# Finding a given ionisation energy among films that contain indium

Which of 11 films that contain indium has an ionisation energy of 5.080 eV, within 0.040 eV? The ionisation energy is calculated with PBEsol in VASP, one candidate at a time. For each candidate, the band gap is known from earlier calculations. The table shows these values.

| candidate | crystal structure | film | band gap (eV) |
|---|---|---|---|
| Ga2In2SbAsN2(11-20) | – | 7 Å, Sb at the surface | 0.17 |
| Ga2InAsP2(010) | Cm | 6.0 Å | 0.38 |
| Al2InAsN2(11-20) | P3m1 | 3.5 Å | 1.78 |
| AlIn4As2P3(010) | Cm | 6.2 Å | 0.51 |
| In5As4P(100) | I-4m2 | 4.3 Å | 1.48 |
| AlIn2P3(010) | Cc | 10.5 Å | 1.48 |
| InTe(010) | C2/m | 8.9 Å | 0.52 |
| Ga5InAs6(10-10) | P31m | 18.2 Å | 0.77 |
| GaInO3(100) | C2/m | 6.4 Å | 1.97 |
| AlInP2(010) | Cm | 4.0 Å | 2.07 |
| AlInAsP(100) | Pmn2_1 | 6.1 Å | 0.62 |

For films that contain indium, band gap and ionisation energy mostly rise together in earlier results. A larger band gap thus points to a higher ionisation energy. This rule is limited to films that contain indium.

We start with AlIn4As2P3(010), which gives 5.227 eV. The result is above the target, so we pick a crystal with a smaller band gap. This is Ga2InAsP2(010), with 0.38 eV. It yields 5.222 eV. Too high. Next comes Ga2In2SbAsN2(11-20), whose band gap is smaller at 0.17 eV. Its result is 4.411 eV. The search ends without a match. The results so far and the search rule place the wanted band gap between 0.17 eV and 0.38 eV. None of the untried candidates falls in that range. The closest result was 5.222 eV, for Ga2InAsP2(010).